We search for the biaxial strain in the (010) plane at which the volume per atom of Al2GaInN4 (Pm) reaches 12.244 Å³ within 0.020 Å³, computing each run with PBEsol in VASP. Runs are possible only at 0, +0.75, +1.5 and +2.25 %, and the search therefore stays within this set.

The first run, at +0.75 %, gives 11.989 Å³. The current value is too low. Since stretching a crystal usually gives it more volume, the search moves to +1.5 %, which gives 12.112 Å³. The last two runs define a line that meets the target at roughly +2.30 %. We take the nearest setting, +2.25 %, and get 12.240 Å³. That meets the tolerance, so no further run is needed.